### Searching crystals that contain titanium for a target volume per atom

For 13 crystals that contain titanium, SevenNet-l3i5 calculations in SevenNet 0.13.0 determine the volume per atom one crystal at a time until one matches 11.2 Å³ within 0.2 Å³.

The mean atomic mass is available in advance for every candidate and appears in the table below.

| candidate | structure | mean atomic mass (u) |
|---|---|---|
| Ti4Al2CN | P-3m1 | 34 |
| TiMoN2 | Pmm2 | 43 |
| TiNbRu2 | Heusler | 86 |
| HfTiTa2O8 | Cmm2 | 60 |
| Ti2N2O | I4/mmm | 28 |
| Zr3Hf3Ti2O16 | C2 | 48 |
| TiAl4C4 | P-3m1 | 23 |
| SrTiGaIr | F-43m | 99 |
| TiO2 | P2_1/c | 27 |
| Ti2AlRu3 | P4/mmm | 71 |
| HfTi2Pb3O9 | P4mm | 69 |
| Ti2O | CdI2 type | 37 |
| TiTaO4 | I4_1md | 49 |

This trend holds for crystals that contain titanium in earlier results: as the mean atomic mass gets higher, the volume per atom mostly gets larger. It guides which candidate comes next.

The search begins with Ti2AlRu3, which gives 14.3 Å³. That is too high, so the next candidate has a lower mean atomic mass: Ti2O, at 37 u. It gives 12.3 Å³. Too high, so we choose TiAl4C4, whose mean atomic mass is lower at 23 u. Its result is 11.3 Å³. This crystal meets the target, and the search ends.